Which of 10 films that contain magnesium has an ionisation energy of 3.620 eV, within 0.070 eV? We calculate the ionisation energy with LDA in GPAW, one candidate at a time. Note the two steps: the structures were relaxed with r2SCAN, and the properties were calculated afterwards with a different method. From earlier calculations, the candidates have the following values of band gap.

```
candidate          crystal structure    film  band gap (eV)
MgPbTeSe(11-20)                  R3m   8.5 Å            1.5
MgS(001)                   rock salt  15.5 Å            2.6
MgZn2Te3(11-20)                 P3m1   8.7 Å            1.9
MgGeO2(001)                     Pnma   5.0 Å            2.9
MgCd2Te2Se(11-20)               P3m1   4.5 Å            2.2
MgZn2CdS4(010)                    Cm   7.8 Å            2.4
MgO(11-20)                  wurtzite  13.2 Å            3.1
MgC2(001)                     I4/mmm  11.2 Å            2.2
Mg2Si(111)              antifluorite   7.3 Å            0.7
MgPbS2(010)                     Pmmn  17.1 Å            1.3
```

The choice of candidate is guided by earlier results for films that contain magnesium, in which a larger band gap mostly came with a higher ionisation energy.

A first calculation for MgPbTeSe(11-20) gives 5.283 eV. Since the result is above the target, we look for a smaller band gap. Mg2Si(111), at 0.7 eV, gives 3.609 eV. That is close enough to 3.620 eV, and the search among the crystals is complete.